For 11 crystals that contain phosphorus, the band gap is calculated successively with HSE06 in the unnamed code until one is found with a value of 1.7 eV, within 0.1 eV. Structural relaxation preceded these calculations and was performed with r2SCAN.

The table below gives the mean atomic mass, known in advance, for every candidate.

<table>
<tr><th>candidate</th><th>structure</th><th>mean atomic mass (u)</th></tr>
<tr><td>Al4GaInAs2P4</td><td>C2</td><td>47.2</td></tr>
<tr><td>MgSiP2</td><td>I-42d</td><td>28.6</td></tr>
<tr><td>GaIn4Bi2P3</td><td>Imm2</td><td>104.0</td></tr>
<tr><td>Sc2BiP</td><td>P6_3/mmc</td><td>82.5</td></tr>
<tr><td>AlIn4P5</td><td>R3m</td><td>64.1</td></tr>
<tr><td>MoP2</td><td>Pa-3</td><td>52.6</td></tr>
<tr><td>GaAlP2</td><td>I-42d</td><td>39.7</td></tr>
<tr><td>Al7As5P2</td><td>R3m</td><td>44.7</td></tr>
<tr><td>GaP</td><td>wurtzite</td><td>50.3</td></tr>
<tr><td>GaBP2</td><td>Cm</td><td>35.6</td></tr>
<tr><td>GaIn5SbP5</td><td>Pmm2</td><td>76.7</td></tr>
</table>

Prior results for crystals that contain phosphorus suggest that the band gap is mostly smaller where the mean atomic mass is higher, and the search makes use of this relation.

Starting with GaIn4Bi2P3, the calculated band gap amounts to 0.0 eV.

The value lies below the target. The next candidate is therefore AlIn4P5, with a lower mean atomic mass of 64.1 u, and its calculation yields 1.7 eV.

With this value the search is complete, as this crystal meets the requirement.